## Finding the biaxial strain in the (0001) plane that gives Se (P3_121) a chosen density

The task is to find the biaxial strain in the (0001) plane at which Se (P3_121) has a density of 5.47 g/cm³, within 0.01 g/cm³, using PBE+D3(BJ) in the unnamed code. The choice is limited to -2.25, -1.5, -0.75 and 0 %, since runs are possible only there.

Starting at 0 %, the value is 5.36 g/cm³. The value so far is too low. Since stretching a crystal usually lowers its density, the next setting is -1.5 %, which gives 5.47 g/cm³. That lies close enough to the target of 5.47 g/cm³, and the search stops here.